The task is to find a biaxial strain in the (0001) plane for YCu5 (P6/mmm). At that biaxial strain in the (0001) plane, the mean nearest-neighbour distance should be 2.4996 Å, within 0.0008 Å. Calculations with LDA in VASP answer this. The settings at which a calculation may be performed are restricted to -1.5, -1, -0.5 and 0 %.

A first calculation at 0 % gives 2.5073 Å.

So far the result was too high. It is known that stretching a crystal usually moves its atoms apart. That pointed to −1 % as the next setting. The run gave 2.4992 Å.

The target is 2.4996 Å, and this is within the tolerance. We stop here.